### Among crystals of two elements, one with the right elastic constant C11

Which of 11 crystals of two elements has an elastic constant C11 of 56.13 GPa, within 10.00 GPa? To find out, the elastic constant C11 is calculated with PBE in VASP 6.6.1, one candidate at a time. From earlier calculations, the mean nearest-neighbour distance of each candidate is already known:

| candidate | structure | mean nearest-neighbour distance (Å) |
|---|---|---|
| Mg2Ge | antifluorite | 2.7773 |
| MgSc | CsCl type | 3.1154 |
| TiRh3 | Cu3Au type | 2.7206 |
| Si7Sn | I-42m | 2.3955 |
| InAg3 | P-6m2 | 2.9378 |
| GaBi | zinc blende | 2.7939 |
| TiO2 | P4_2/mnm | 1.9605 |
| ScRu | CsCl type | 2.7827 |
| BP | zinc blende | 1.9686 |
| SiO2 | I4_1/amd | 1.7726 |
| FeNi2 | I4/mmm | 2.5041 |

The search is guided by earlier results for crystals of two elements, in which a larger mean nearest-neighbour distance usually came with a lower elastic constant C11.

1. The first candidate is Mg2Ge, with an elastic constant C11 of 108.57 GPa.
2. The result is too high. Aiming lower, we pick a candidate with a larger mean nearest-neighbour distance, namely InAg3 with 2.9378 Å, and obtain 89.82 GPa.
3. The value is above the target, so the next choice is MgSc, with a larger mean nearest-neighbour distance of 3.1154 Å, and it gives 65.21 GPa.

The value lies within the tolerance, which makes this crystal the answer to the search.